This search concerns AlAgSe2 (I-42d): which pressure brings its band gap to 2.549 eV, within 0.005 eV? Each run is a calculation with HLE16 in VASP. The structures used were those relaxed previously with r2SCAN, a separate method. Runs may be made at 0, 0.5, 1, 1.5 and 2 GPa. No other settings are possible.

The initial run at 0 GPa gives a value of 2.493 eV. The first value, obtained at the extreme setting, falls short of the target. Only one side is left open, and the next run, with 0.5 GPa, gives 2.520 eV. A straight line through the last two runs reaches the target at about 1.04 GPa. The nearest setting available is 1 GPa, which gives 2.546 eV. Since this is within the tolerance, the search is closed, having taken three runs in total.